### Finding the shear strain between [110] and [001] that gives BaSrHf2O6 (P4/mmm) a chosen minimum direct gap

At which shear strain between [110] and [001] does the minimum direct gap of BaSrHf2O6 (P4/mmm) equal 4.343 eV, within 0.010 eV? Calculations with r2SCAN in VASP settle it. Settings are fixed in advance. They are 0, +1.5, +3 and +4.5 %, and runs are possible at these only.

A first calculation at 0 % gives 4.525 eV.
Run one sat at the edge of the available settings. It came out too high. The remaining candidates all lie on one side. Next is +3 %. Its value is 4.341 eV.
The target is met. The search ends here, after two runs.